Among 12 crystals with the half-Heusler structure that contain phosphorus, a crystal with a density of 7.0 g/cm³, within 0.2 g/cm³, is sought. The candidates are calculated individually with PBEsol in VASP.

The candidates and their mean atomic mass, which is already known, are given below.

| candidate | mean atomic mass (u) |
|---|---|
| ZnHgP | 99 |
| LiCdP | 50 |
| YPtP | 105 |
| VNiP | 47 |
| TiCoP | 46 |
| LiHgP | 80 |
| NaSrP | 47 |
| MnPtP | 94 |
| MgNiP | 38 |
| NaZnP | 40 |
| CaAuP | 89 |
| VFeP | 46 |

The selection is guided by a trend seen in earlier results for crystals with the half-Heusler structure that contain phosphorus: those with a higher mean atomic mass tend to have a higher density. MgNiP is calculated first. Its density is 4.4 g/cm³. The value lies below the target. Moving to a higher mean atomic mass, the next choice is CaAuP (mean atomic mass: 89 u), with the result 6.9 g/cm³. This crystal therefore meets the requirement, and the search concludes after two runs.